At which pressure does SeC2S2N2 (Pnma) have a lattice parameter a of 9.5773 Å? Tolerance 0.0100 Å. Runs use r2SCAN+D3(BJ) in the unnamed code. Settings are limited to 0, 0.5, 1 and 1.5 GPa. Other values cannot be run.

Started at 0 GPa. Result: 9.6519 Å. So far the value is too high. We know that pressure usually shortens the lattice parameters. That points to 1 GPa, which gives 9.5027 Å. A line through the last two points hits the target near 0.50 GPa. Closest option is 0.5 GPa. Got 9.5708 Å. This meets the target of 9.5773 Å. Done after three runs.